At which strain along [010] under uniaxial stress does the mean nearest-neighbour distance of NiPtSi2 (Pmc2_1) reach 2.3117 Å, within 0.0009 Å? This is answered with PBEsol calculations in VASP 6.6.1. Runs are available only at -3.6, -2.4, -1.2 and 0 %.

First run, at -3.6 %: 2.3002 Å. The result so far is too low, and stretching a crystal usually moves its atoms apart. This points to -1.2 %, which gives 2.3117 Å. This is within tolerance. The search ends.